Target: a volume per atom of 14.9 Å³ within 0.2 Å³, among 13 crystals of space group Pmmm. Each candidate was calculated individually with MACE-MPA-0 using MACE.

For all candidates, the mean atomic mass is already known and is given in the following table.

| candidate | mean atomic mass (u) |
|---|---|
| HfTiNb2O8 | 45.01 |
| HfTi3N4 | 47.26 |
| Hf2TiVSi4 | 71.02 |
| ZrHf3N4 | 85.34 |
| Ti4TaAl9Mo2 | 50.45 |
| TiMnGa2 | 60.56 |
| ZnCuSO | 44.25 |
| Ba2LaAg3O7 | 65.32 |
| Hf2TiTaSi4 | 87.27 |
| SrCaHfMnO6 | 45.71 |
| Y3ScIn2N6 | 52.11 |
| YSc2AlN4 | 32.73 |
| HfWSiGe | 115.76 |

For crystals of space group Pmmm, earlier results indicate that the volume per atom tends to be larger when the mean atomic mass is higher. This was used to select the next candidate. The calculation for Ba2LaAg3O7, taken first, yields 16.4 Å³. The result is too high. The next candidate, HfTi3N4, has a lower mean atomic mass (47.26 u) and gives 10.2 Å³. Linear estimate: a mean atomic mass of about 60.95 u. Nearest remaining candidate: TiMnGa2, with 60.56 u. Result: 14.8 Å³. The target is met by TiMnGa2, which gives 14.8 Å³. The search took three runs.